# Ge2N2O (Cmc2_1): adjusting strain along [001] under uniaxial stress to reach a target minimum direct gap

Target: a minimum direct gap of 2.643 eV for Ge2N2O (Cmc2_1), with a tolerance of 0.010 eV. The setting to vary is the strain along [001] under uniaxial stress, and the calculations use PBE in VASP. The settings available for the runs are -1.2, 0, +1.2 and +2.4 %, and no others.

First setting: -1.2 %. Result: 2.759 eV.
The value from the first run, made at the extreme setting, is too high. With only one direction left, we take 0 % next. The result is 2.710 eV.
Following a straight line through the two latest results, the target should lie near +1.6 %. The run at +1.2 %, the nearest setting, gives 2.640 eV.
This meets the target of 2.643 eV within the tolerance. The search is complete.